Searching among crystals that contain cobalt for a given mean nearest-neighbour distance

The search concerns 11 crystals that contain cobalt, and the goal is a mean nearest-neighbour distance of 2.57 Å, within 0.01 Å. With PET-OMat-S in UPET, the candidates are calculated one at a time. The table below lists the mean atomic mass of each candidate, which is already known.

| candidate | structure | mean atomic mass (u) |
|---|---|---|
| Al2Co2Ag | R-3m | 55.9 |
| Co2Pd2PtSi5 | P4mm | 66.6 |
| Al6Co2Ni | P-31m | 37.6 |
| Fe4CoNiPt2 | Amm2 | 91.4 |
| AlCo2Si | P2_1 | 43.2 |
| Co3Ir | P4/mmm | 92.3 |
| Co10NiPt5 | Pm | 101.5 |
| MnFeCo5Ni | P4/mmm | 58.0 |
| CoRhRu | I4mm | 87.6 |
| Co8SiN | P-42m | 51.4 |
| Co3NiSi4 | P2_1 | 43.5 |

In the search that follows, one guide is the trend seen earlier for crystals that contain cobalt: where the mean atomic mass is higher, the mean nearest-neighbour distance is mostly larger as well. Calculated first, Co3NiSi4 has a mean nearest-neighbour distance of 2.32 Å. With the last value too low, CoRhRu is taken next, as its mean atomic mass (87.6 u) is higher. The calculation yields 2.57 Å. This crystal is the one sought, and the search ends after two runs.